## Search among crystals of space group R-3m for a given longitudinal speed of sound

We search 12 crystals of space group R-3m for a longitudinal speed of sound of 4.258 km/s, within 0.100 km/s. One candidate is calculated at a time, with MACE-MPA-0 in MACE.

The following table gives the known mean nearest-neighbour distance of the candidates. All values are from earlier calculations.

| candidate | mean nearest-neighbour distance (Å) |
|---|---|
| CrAl2B6 | 1.89 |
| Ge5SnN8 | 1.97 |
| Mg2Mn3AlSe8 | 2.58 |
| Mn2CdFe4Ge | 2.43 |
| CoNi4Si10 | 2.33 |
| BaPbO2 | 2.31 |
| MnFe2Co | 2.48 |
| LaZrN2 | 2.39 |
| LiCuO2 | 2.05 |
| LaZnPO | 2.43 |
| GaIn4N5 | 2.29 |
| Mg6CdO7 | 2.14 |

The choice follows a trend seen in earlier results for crystals of space group R-3m. When the mean nearest-neighbour distance is larger, the longitudinal speed of sound is mostly lower. First candidate: MnFe2Co. Result: 4.870 km/s. Above the target, so we move to a larger mean nearest-neighbour distance. Mg2Mn3AlSe8 has 2.58 Å and gives 4.248 km/s. The search is complete. This is the crystal it was looking for.